# Picking a crystal by its band gap among films that contain aluminium

Out of 11 films that contain aluminium, we want the one with a band gap of 2.102 eV, within 0.080 eV. Candidates are calculated in turn with PBE, using Quantum ESPRESSO 7.5.

Here is the mean nearest-neighbour distance of each candidate, as found in earlier calculations.

| candidate | crystal structure | film | mean nearest-neighbour distance (Å) |
|---|---|---|---|
| Sc5AlN6(100) | C2/m | 6.7 Å | 2.1430 |
| TaAlO4(110) | I4_1md | 9.2 Å | 1.8817 |
| AlWN2(11-20) | P3m1 | 4.5 Å | 1.8767 |
| YAl3N4(100) | C2/m | 14.8 Å | 1.9847 |
| LaAl3Au(100) | I4mm | 4.4 Å | 2.7348 |
| ScAlInN3(11-20) | P3m1 | 6.3 Å | 2.0128 |
| AlGaIn2N4(010) | Cm | 6.7 Å | 1.9391 |
| La2AlPtSi2(100) | Imm2 | 8.5 Å | 2.6717 |
| Al4Ni3(001) | C2/m | 4.6 Å | 2.3761 |
| GaAlN2(11-20) | P3m1 | 7.9 Å | 1.8732 |
| Al3CuAg(11-20) | P3m1 | 6.4 Å | 2.5612 |

Among films that contain aluminium, a larger mean nearest-neighbour distance has mostly gone with a smaller band gap in earlier results. That guides which candidate we try. The first candidate is AlWN2(11-20), and its band gap comes out as 0.000 eV. Too low, which points to a smaller mean nearest-neighbour distance. GaAlN2(11-20), at 1.8732 Å, gives 2.055 eV. So this crystal is the one we were looking for.